The question is at which share of Cs replaced by Rb the volume per atom of CsGaS2 (C2/c) reaches 30.56 Å³, within 0.10 Å³. Calculations with PET-OMat-S in UPET are used to answer it. Runs can be carried out at 0, 25, 50, 75 and 100 %, and at no other setting.

At 25 %, the first calculation gives 32.48 Å³. Since the value is too high and one run gives no trend, a further run follows at 0 %. It gives 33.13 Å³. The last two runs define a straight line that meets the target at roughly 99 %. The setting 100 % lies closest to this. It gives 30.52 Å³. The target of 30.56 Å³ is thus met within the tolerance. The search ends after three runs.